Which of 11 crystals that contain tungsten has a formation energy of -0.547 eV/atom, within 0.030 eV/atom? Candidates are calculated one at a time with rev-vdW-DF2 in VASP.

Known mean nearest-neighbour distances of the candidates, taken from earlier calculations:

| candidate | structure | mean nearest-neighbour distance (Å) |
|---|---|---|
| V3WTe2Se6 | P3m1 | 2.54 |
| GaIn7WSe7 | P3m1 | 2.63 |
| TaWSe4 | P-3m1 | 2.58 |
| NbW3S8 | Pm | 2.43 |
| WMo3O12 | Amm2 | 1.81 |
| Cu2WS4 | I-42m | 2.27 |
| VWP2I2 | P-6m2 | 2.59 |
| WPbSeS3 | P3m1 | 2.60 |
| WMo3S8 | Imm2 | 2.41 |
| PtWSe4 | P3m1 | 2.54 |
| WMoTe4 | P-6m2 | 2.73 |

Within crystals that contain tungsten, earlier results mostly pair a larger mean nearest-neighbour distance with a higher formation energy. The selection follows this.

WPbSeS3 is calculated first and gives -0.184 eV/atom. Above target, so the next pick is NbW3S8, whose mean nearest-neighbour distance, 2.43 Å, is smaller. Result: -0.863 eV/atom. Too low. Next is V3WTe2Se6, which has a larger mean nearest-neighbour distance (2.54 Å), giving -0.558 eV/atom. Close enough to -0.547 eV/atom. This crystal is the one, found after three runs.